## Tuning the band gap of WS2 (P6_3/mmc) by number of layers

The question was at which number of layers the band gap of WS2 (P6_3/mmc) reaches 2.0 eV, within 0.1 eV. We answered it with r2SCAN+rVV10 calculations in VASP. We did not relax the structures again. They had been relaxed earlier with rev-vdW-DF2. Runs were only possible at 1, 2, 3 and 4 layers.

Starting at 4 layers, we obtained 1.3 eV. After the first run at the end of the range gave too low a value, the only settings left were on one side of it. We ran 3 layers next. The result was 1.4 eV. The last step went the right way but not far enough, so the next run was at 2 layers, further on. It gave 1.6 eV. The change was in the right direction and not large enough, so the next run went further, to 1 layer, giving 2.0 eV. This was within the tolerance, so the search ended after four runs.